This protocol describes a search through 10 crystals of space group Pmm2 that contain rhodium for a maximum zone-centre phonon frequency without LO shift of 253 cm⁻¹, within 3 cm⁻¹. The candidates are calculated one by one with MACE 0.3.16 at the MACE-MPA-0 level. We begin from values obtained in earlier calculations. The bulk modulus of each candidate is shown below.

| candidate | bulk modulus (GPa) |
|---|---|
| Co5Rh | 206.6 |
| Co6NiRh | 205.6 |
| Co2NiRh | 219.1 |
| FeNi2Rh | 206.0 |
| Co3Rh | 209.5 |
| Al6Co2NiCuRh2 | 180.0 |
| Rh5Re3 | 317.8 |
| Ta3Co5Rh2Ru2 | 260.9 |
| Co11Rh | 201.9 |
| AlNiCuRh | 162.7 |

Previous results for crystals of space group Pmm2 that contain rhodium suggest a rule we can use here: a higher bulk modulus mostly comes with a lower maximum zone-centre phonon frequency without LO shift. We pick candidates accordingly.

We begin with Co6NiRh. Result: 281 cm⁻¹.

That is too high, so a crystal with a higher bulk modulus is next: Co2NiRh, with a bulk modulus of 219.1 GPa. It gives 252 cm⁻¹.

The search is complete: this is the crystal we were after, found after two runs.